**Selecting from crystals of three elements a crystal with a required band gap**

Out of 11 crystals of three elements, I looked for one with a band gap of 9.253 eV, within 0.300 eV. Each candidate was calculated in turn using HSEsol in VASP. All structures had first been relaxed with PBEsol, and these relaxed structures were then used for the calculations. The following table lists the known mean atomic mass of each candidate.

<table>
<tr><th>candidate</th><th>structure</th><th>mean atomic mass (u)</th></tr>
<tr><td>Al2BiAs</td><td>R3m</td><td>84.47</td></tr>
<tr><td>Sr2SO</td><td>P4/mmm</td><td>55.82</td></tr>
<tr><td>YbIn2Sb2</td><td>P-3m1</td><td>129.24</td></tr>
<tr><td>TiSnO3</td><td>P4mm</td><td>42.91</td></tr>
<tr><td>In2SbAs</td><td>R3m</td><td>106.58</td></tr>
<tr><td>LaVO3</td><td>cubic perovskite</td><td>47.57</td></tr>
<tr><td>SrCa3Se4</td><td>Pm-3m</td><td>65.47</td></tr>
<tr><td>Lu3Si2F</td><td>P-4m2</td><td>100.01</td></tr>
<tr><td>KMgF3</td><td>cubic perovskite</td><td>24.08</td></tr>
<tr><td>HfSi2O6</td><td>C222</td><td>36.74</td></tr>
<tr><td>NaLi2Sb</td><td>Heusler</td><td>39.66</td></tr>
</table>

Previous results indicate that, for crystals of three elements, those with a higher mean atomic mass tend to have a smaller band gap. I used this to select the candidates.

First, In2SbAs was calculated, and the result is 0.000 eV.

The value is below the target, so the next candidate has a lower mean atomic mass. This is KMgF3 (24.08 u), which gives 9.393 eV.

This lies close enough to the target of 9.253 eV, so the search ended with this crystal after two runs.